**Cd7Se2S5 (R3m): tuning the band gap through the biaxial strain in the (0001) plane**

We seek the biaxial strain in the (0001) plane at which Cd7Se2S5 (R3m) has a band gap of 0.604 eV. A deviation of 0.010 eV is accepted. The band gap is calculated with PBE, using SIESTA. Runs are possible at -4.5, -3, -1.5 and 0 %, and at no other setting.

At 0 %, the starting point, the value is 0.666 eV. The value from the first run is too high. That run used the outermost setting, so nothing lies further in that direction. We therefore turn to -3 %, and obtain 0.567 eV. Drawing a straight line through the last two points, we expect the target near -1.9 %. The run at -1.5 %, the nearest setting, gives 0.631 eV. No available setting meets the target. The results for -3 % and -1.5 % enclose 0.604 eV, yet both fall outside the tolerance. Of these, -1.5 % comes nearest, with 0.631 eV. Linear interpolation places the target at about -2.1 %.